The target is an in-plane stress of −2.094 GPa for TaWMo6 (Pm), with a tolerance of 0.400 GPa. Runs with EAM in LAMMPS 22 Jul 2025 are made at different values of the biaxial strain in the (001) plane until it is met. No settings other than -1, -0.5, +0.5 and +1 % can be run.

The initial run is made at +0.5 % and gives 2.193 GPa. Because more stretching needs more tensile stress, the search can respond to a value that is too high in a definite way. It continues with −1 %. That run gives −4.545 GPa. Fitting a straight line through the last two runs suggests about −0.45 %. At −0.5 %, the nearest available setting, the value is −2.243 GPa. This result is within the tolerance. No further run is needed.